Searching films that contain antimony for a given ionisation energy

Target: ionisation energy equal to 5.082 eV within 0.010 eV, among 8 films that contain antimony. Method r2SCAN, code VASP, one candidate per run. Structures were not relaxed at this level but taken from a PBE relaxation. For reference, here is the band gap of every candidate, taken from earlier calculations:

<table>
<tr><th>candidate</th><th>crystal structure</th><th>film</th><th>band gap (eV)</th></tr>
<tr><td>In5Sb4As(100)</td><td>I-4m2</td><td>7.0 Å</td><td>0.50</td></tr>
<tr><td>Al2GaSb2As(11-20)</td><td>P3m1</td><td>8.6 Å</td><td>1.08</td></tr>
<tr><td>In2SbAs(110)</td><td>–</td><td>9 Å, As at the surface</td><td>0.80</td></tr>
<tr><td>Al5GaSb6(010)</td><td>Cm</td><td>6.6 Å</td><td>0.25</td></tr>
<tr><td>ZnSnSb2(110)</td><td>I-42d</td><td>9.0 Å</td><td>0.25</td></tr>
<tr><td>CoSbS(100)</td><td>Pmn2_1</td><td>3.6 Å</td><td>0.33</td></tr>
<tr><td>In3SbAsN(11-20)</td><td>P3m1</td><td>8.3 Å</td><td>0.39</td></tr>
<tr><td>GaInSbP(11-20)</td><td>P3m1</td><td>4.3 Å</td><td>1.65</td></tr>
</table>

The choice is guided by earlier results for films that contain antimony, where a larger band gap mostly came with a higher ionisation energy.

1. ZnSnSb2(110) first: 4.740 eV.
2. Since the value is too low, a larger band gap is needed. Al2GaSb2As(11-20), with 1.08 eV, gives 5.116 eV.
3. Too high, so next a crystal with a smaller band gap: In2SbAs(110) (0.80 eV), which gives 4.973 eV.

Result after three runs: no hit. Based on the values so far and the search rule, the crystal being sought should have a band gap between 0.80 eV and 1.08 eV, but none of the untried candidates falls in that range. Closest was Al2GaSb2As(11-20) at 5.116 eV.